Share of Te replaced by Sb as a control parameter for the lattice parameter a of HgTe (zinc blende)

The aim here is to find the share of Te replaced by Sb at which the lattice parameter a of HgTe (zinc blende) equals 6.668 Å to within 0.001 Å. The calculations use PET-OMat-S as implemented in UPET. Calculations are available only at 0, 6.25, 12.5 and 25 %.

The first run, at 25 %, gives 6.637 Å. A value that is too low at the extreme setting of the range leaves only one direction open. The search continued with 6.25 % and obtained 6.665 Å. Moving further in the same direction, to 0 %, gives 6.668 Å. With this result inside the tolerance, the search is complete.

Every run mentioned above appears in the following table, ordered as the runs were carried out.

\begin{tabular}{lr}
\hline
share replaced (\%) & a (Å) \\
\hline
25 & 6.637 \\
6.25 & 6.665 \\
0 & 6.668 \\
\hline
\end{tabular}